## ScNbSi2 (Pmn2_1): finding the biaxial strain in the (010) plane that gives the wanted volume per atom

I wanted the biaxial strain in the (010) plane at which ScNbSi2 (Pmn2_1) has a volume per atom of 16.9 Å³, to within 0.1 Å³. To find it, I ran PET-MAD-S 1.6 in UPET 0.3.1. Runs are possible at -2.4, -1.2, 0, +1.2 and +2.4 % and at no other settings.

I began with 0 % and got 16.4 Å³.

The result so far is too low. Since stretching a crystal usually gives it more volume, I moved to +2.4 %, which gives 16.9 Å³. That is within the tolerance, so the search ends here.